## Which pressure brings the minimum optical phonon frequency of H4C4NO (C2/c) to its target value

We have been determining, by calculation with HSE06+D3(BJ) in the unnamed code, which pressure gives H4C4NO (C2/c) a minimum optical phonon frequency of 75.7 cm⁻¹ to within 2.0 cm⁻¹. The set of settings we were able to run comprises 0, 1.5, 3 and 4.5 GPa and nothing else.

The first run, at 0 GPa, gave 58.9 cm⁻¹. Since the first result was too low and had come from a setting at the edge of the range, every remaining candidate lay on a single side of it. The search moved to 1.5 GPa, and this run gave 76.6 cm⁻¹. This lies within the tolerance, so the search ended here after two runs. By interpolation between the runs, exactly 75.7 cm⁻¹ corresponds to a setting of about 1.42 GPa.